Finding the biaxial strain in the (001) plane at which MnInNi2 (Heusler) attains a chosen Fermi velocity

I sought the biaxial strain in the (001) plane at which the Fermi velocity of MnInNi2 (Heusler) reaches 4.64 ×10⁵ m/s within 0.01 ×10⁵ m/s, using PW91 calculations in SIESTA. The structures used here had been relaxed with PBE in advance. Calculations can be carried out only at the following settings: -2.4, -1.6, -0.8 and 0 %.

My first run used 0 % and gave a value of 4.73 ×10⁵ m/s. Starting from an extreme setting gave a value that was too high. With every remaining setting on one side, −1.6 % was tried next, and the result was 4.54 ×10⁵ m/s.

A straight line through the last two runs reaches the target at about −0.76 %. The nearest available setting is −0.8 %, which gave 4.64 ×10⁵ m/s. With this value inside the tolerance, I stopped the search after three runs in total.